At which biaxial strain in the (100) plane does AlGaIn3Sb5 (Cm) attain a volume per atom of 34.8 Å³ (tolerance 0.1 Å³)? This is addressed with PBE calculations performed in VASP 6.6.1. Calculations are available only at the following settings: -3, -1.5, 0, +1.5 and +3 %.

The first run, at 0 %, gives 33.8 Å³. The result so far is too low. Given that stretching a crystal usually gives it more volume, +1.5 % is chosen next and yields 34.5 Å³.

The target is not yet reached, though the direction is correct. At +3 % the result is 35.2 Å³. No available setting reproduces 34.8 Å³ within the tolerance. The results for +1.5 % and +3 %, which are neighbours, lie on either side of it. Of the two, +1.5 % is closer, at 34.5 Å³. A linear estimate between them gives about +2.1 %.